The task is to find the biaxial strain in the (001) plane that gives TiPtSi (half-Heusler) a volume per atom of 17.157 Å³, to within 0.020 Å³. The runs use revPBE in SIESTA 5.4.2. Calculations are available only at the following settings: -2.4, -1.6, -0.8 and 0 %.

We start at 0 % and obtain 17.372 Å³.

So far the result is too high. It is known that stretching a crystal usually gives it more volume. The search therefore continues with -1.6 % and obtains 17.157 Å³.

The target is reached at -1.6 %, with 17.157 Å³, after two runs.